To find the biaxial strain in the (001) plane at which Si3Sn (P-4m2) has a volume per atom of 23.77 Å³ (within 0.06 Å³), I did a series of GFN1-xTB runs with tblite 0.8.0. The set-up only allows runs at -3, -1.5, 0, +1.5 and +3 %, so I can't check any intermediate values.

Starting at 0 %, I obtained 24.09 Å³.

Because stretching a crystal usually gives it more volume, a value that is too high tells you which side of the range to search. I therefore went to -1.5 % and got 23.76 Å³.

That falls within the tolerance, so no further runs were needed.